Calculations with PBE, run in Quantum ESPRESSO 7.5, are used here to find the strain along [100] under uniaxial stress that brings the band gap of La2MgTiO6 (P2_1/c) to 3.175 eV within 0.007 eV. The search is confined to 0, +1, +2 and +3 %, as these are the only settings at which runs can be made.

At 0 %, the starting point, the result is 3.262 eV. With the first run at a limit of the range and its value too high, the remaining candidates all lie on one side. Trying +2 % next gives 3.171 eV.

That meets the target within the tolerance, so no further runs are needed. For exactly 3.175 eV, interpolation between the runs gives a setting of about +1.91 %.